We have been determining, by calculation with PBEsol in VASP 6.6.1, which biaxial strain in the (0001) plane gives PbSb2O6 (P-31m) a minimum direct gap of 2.661 eV to within 0.030 eV. Only the settings -4.5, -3, -1.5 and 0 % were available for runs, and no values between them have been computed.

A first run at 0 % yielded 2.315 eV. Since the first result was too low and had come from a setting at the edge of the range, every remaining candidate lay on a single side of it. The search moved to -3 %, and this run gave 2.676 eV. That is close enough to the target of 2.661 eV, and no further runs were needed.